We look for a crystal among 12 crystals of space group Imma with a band gap of 1.4 eV. A deviation of up to 0.2 eV is accepted. Each candidate is calculated separately with GPAW at the HSE06@PBE level. The crystal structures were relaxed beforehand with PBEsol. For all candidates, the mean atomic mass is known in advance:

```
candidate	mean atomic mass (u)
Mg2SiO4	20.10
SnSeS	76.58
CsNbWO6	56.18
BaZrPb2O7	68.63
YAlS3	42.41
BaZrGe2O7	44.16
BaZrSn2O7	52.54
ZnAlGaO4	32.30
SrHfO3	62.82
BaZrSi2O7	36.07
SrCaF4	33.95
Nb2ZnCdO7	43.24
```

We pick candidates using earlier results for crystals of space group Imma. In that group, a higher mean atomic mass mostly means a smaller band gap.

For SrHfO3, the first candidate, we get 5.9 eV.

This is too high. So we pick a crystal with a higher mean atomic mass: SnSeS, at 76.58 u. It gives 1.0 eV.

Since the value is too low, we look for a lower mean atomic mass. BaZrPb2O7 has 68.63 u. It gives 1.7 eV.

The mean atomic mass range left open by the search is 68.63 u to 76.58 u. This range follows from the results so far and the rule used to pick candidates. There are no untried candidates inside it. The search therefore ends here, after three runs. Of the crystals tried, BaZrPb2O7 came closest with 1.7 eV.